# Finding the biaxial strain in the (110) plane that gives SrCu2O2 (I4_1/amd) a chosen band gap

The question is which biaxial strain in the (110) plane gives SrCu2O2 (I4_1/amd) a band gap of 2.017 eV, with a tolerance of 0.006 eV. Runs with r2SCAN in VASP settle it. We can run the calculation only at 0, +0.5, +1 and +1.5 %.

A first calculation at +0.5 % returns 2.105 eV. The result lies above the target. Since a single run does not show the direction, we try +1 % next and obtain 2.062 eV. The last two runs, joined by a straight line, point to roughly +1.52 %. We choose +1.5 %, the nearest available setting, and find 2.014 eV. This lies within the tolerance, and the search ends after three runs.